Among 11 crystals of space group C2/c, we look for one whose maximum zone-centre phonon frequency without LO shift comes to 243.13 cm⁻¹, allowing 20.00 cm⁻¹ either way. We calculate the maximum zone-centre phonon frequency without LO shift with PET-OMat-S in UPET 0.3.1, one crystal at a time. For each candidate, the mean atomic mass is already available. The table below lists it.

```
candidate	mean atomic mass (u)
CsFeTe2	111.0
KNiS2	40.5
In2AuSb2	134.0
YTaO4	55.6
CdNiSi2O6	32.3
SrCoGe2O6	38.8
YGa2N3	45.1
Si6Sn5	69.3
HfSiGe	93.1
HfTi2N3	52.7
VWN2	65.7
```

Among crystals of space group C2/c, a higher mean atomic mass mostly goes together with a lower maximum zone-centre phonon frequency without LO shift, as earlier results show. This gives us a useful hint for choosing the next candidate. Our first choice is YTaO4, and the calculation gives 794.13 cm⁻¹. Since the value exceeds the target, the next candidate should have a higher mean atomic mass. The calculation for CsFeTe2, whose mean atomic mass is 111.0 u, gives 239.01 cm⁻¹. This matches the target of 243.13 cm⁻¹, so this crystal is the one we were looking for. The search took two runs.